# Which share of Se replaced by S gives PbSe (rock salt) the wanted volume per atom

Here is how I found the share of Se replaced by S at which PbSe (rock salt) has a volume per atom of 28.84 Å³, to within 0.10 Å³. All runs were done with rVV10+SOC in the unnamed plane-wave code. Bear in mind that the calculations can be set up at 0, 25, 50, 75 and 100 % and at no other settings.

To begin with I tried 25 %, which gave 29.52 Å³. This was above the target, but with only one run I could not tell which direction to take, so I tried 0 % next and got 30.22 Å³. A linear estimate from the last two runs gives roughly 49 %, and since 50 % is the nearest available setting, I ran that and obtained 28.79 Å³. Since this lies within the tolerance, the search was complete after three runs.